At what strain along [100] under uniaxial stress does AlGa3In2N6 (Cm) have a volume per atom of 12.585 Å³, within 0.004 Å³? This is determined by calculation, using PET-OMAD-S in UPET 0.3.1. For this study, calculations are possible at 0, +0.5, +1 and +1.5 % and at no other setting.

At 0 % the result is 12.530 Å³.
Because stretching a crystal usually gives it more volume, a value that is too low points towards +1 %. That setting is run next and yields 12.585 Å³.
The result is within tolerance of the target of 12.585 Å³, and the search closes here.